Target Fermi velocity for Co3Pd (R-3m): search over biaxial strain in the (0001) plane

For Co3Pd (R-3m), the biaxial strain in the (0001) plane is varied until the Fermi velocity comes to 3.026 ×10⁵ m/s within 0.009 ×10⁵ m/s. Runs use SIESTA with PBEsol. All calculations use structures relaxed earlier with PBE. Only the settings -2.25, -1.5, -0.75 and 0 % are available for runs.

Run 1 at -1.5 %: 2.958 ×10⁵ m/s. To find the direction from a result that is too low, a second run is made at 0 %, giving 2.844 ×10⁵ m/s.

A straight line through the last two runs reaches the target at about -2.39 %. The nearest available setting, -2.25 %, gives 3.026 ×10⁵ m/s. This meets the target 3.026 ×10⁵ m/s within the tolerance. The search ends here, after three runs.